Using SIESTA with PBE+D3(BJ), the minimum direct gap was computed candidate by candidate to find which of 11 crystals of space group R3m comes to 0.626 eV within 0.100 eV. Structural relaxation had been carried out separately with PBEsol, prior to the calculations reported here.

Each candidate's mean atomic mass, known before the search, is shown below.

| candidate | mean atomic mass (u) |
|---|---|
| InGaZnO4 | 45 |
| AlBP2 | 25 |
| MgZnO2 | 30 |
| Al2GaIn2As5 | 73 |
| MgZnSeS | 50 |
| Al5Sb4As | 70 |
| Ga5As2P3 | 59 |
| Al2GaIn2N5 | 42 |
| AlBN2 | 16 |
| SiC | 20 |
| Ba2HF3 | 55 |

Earlier results for crystals of space group R3m show that those with a higher mean atomic mass mostly have a smaller minimum direct gap. This trend guided the choice of candidates.

Calculation starts with AlBN2, which gives 3.967 eV. Too high. A crystal with a higher mean atomic mass is chosen, Ga5As2P3 (59 u), and gives 1.176 eV. A linear estimate from the last two results places the target near a mean atomic mass of 67 u, so Al5Sb4As, at 70 u the closest among those left, is calculated next. It yields 0.511 eV. At the end of the search, no candidate matched. The results so far, combined with the rule that guided the selection, narrow the expected mean atomic mass to values between 59 u and 70 u. No candidate left untried falls within these bounds. The closest result, 0.511 eV, was obtained for Al5Sb4As over three runs in total.